We want to find the strain along [100] under uniaxial stress at which SrRuO3 (I4/mcm) has a transverse strain of 0.73 %, allowing a tolerance of 0.07 %. The calculations use r2SCAN in VASP. The calculations are restricted to the following settings: -2.4, -1.2, +1.2 and +2.4 %.

Starting at +2.4 %, we obtain −0.71 %. Because a crystal that is stretched in one direction usually shrinks across it, a result that is too low tells us which side of the range to try next. We therefore choose −1.2 % and obtain 0.37 %.

A straight line through the last two runs reaches the target at about −2.4 %. The nearest available setting is −2.4 %, which gives 0.74 %. This lies within the tolerance, which completes the search.

All runs discussed so far are summarized in the following table, listed in the sequence in which they were carried out.

| strain (%) | transverse strain (%) |
|---|---|
| 2.4 | −0.71 |
| −1.2 | 0.37 |
| −2.4 | 0.74 |